Sought is the biaxial strain in the (11-20) plane at which ZnS (P6_3mc) has a minimum direct gap of 3.78 eV, within 0.01 eV. Calculations with GLLB-SC in GPAW are used. The crystal structures were relaxed with PBEsol before these calculations. Calculations can be carried out only at -0.8, 0, +0.8 and +1.6 %.

Starting at 0 %, the result is 3.75 eV. This is too low, and the direction is not yet known, so a second run is made at +1.6 %. It gives 3.49 eV. This moved away from the target, so the next run is made at -0.8 % on the other side, yielding 3.78 eV. Since the target is reached within the tolerance, the search is complete.